I looked for a crystal with a volume per atom of 8.981 Å³, within 0.300 Å³, among 13 crystals that contain molybdenum, working through them one at a time with PBEsol in Quantum ESPRESSO. I started from the known mean atomic mass of each candidate, listed in the table below.

```json
[
  {"candidate": "TiNbMo2", "structure": "Heusler", "mean atomic mass (u)": 83.17},
  {"candidate": "ZrMo2", "structure": "cubic Laves", "mean atomic mass (u)": 94.37},
  {"candidate": "Nb7Mo", "structure": "I4/mmm", "mean atomic mass (u)": 93.29},
  {"candidate": "HfMoC2", "structure": "P-4m2", "mean atomic mass (u)": 74.62},
  {"candidate": "GaAuMo2", "structure": "P4/mmm", "mean atomic mass (u)": 114.65},
  {"candidate": "CuRuMo2", "structure": "P4mm", "mean atomic mass (u)": 89.13},
  {"candidate": "ZrHfMoN3", "structure": "Imm2", "mean atomic mass (u)": 67.95},
  {"candidate": "MoO3", "structure": "P4/nmm", "mean atomic mass (u)": 35.99},
  {"candidate": "NbMo", "structure": "Cmmm", "mean atomic mass (u)": 94.43},
  {"candidate": "WMoN2", "structure": "Pmm2", "mean atomic mass (u)": 76.95},
  {"candidate": "CrMo2SiN4", "structure": "P-6m2", "mean atomic mass (u)": 41.00},
  {"candidate": "TiTaMo2", "structure": "Pmmm", "mean atomic mass (u)": 105.18},
  {"candidate": "Li2TiMoO4", "structure": "P-6m2", "mean atomic mass (u)": 27.71}
]
```

In earlier results for crystals that contain molybdenum, the ones with a higher mean atomic mass mostly have a larger volume per atom too, so I picked candidates with that in mind. To begin with I took GaAuMo2, which gave 15.269 Å³. This was too high, which called for a lower mean atomic mass. I chose HfMoC2 at 74.62 u, and the result was 13.892 Å³. Being too high, the result pointed to a crystal with a lower mean atomic mass. That was Li2TiMoO4, at 27.71 u, with a result of 8.860 Å³. That matches 8.981 Å³, so this crystal is the one the search was after.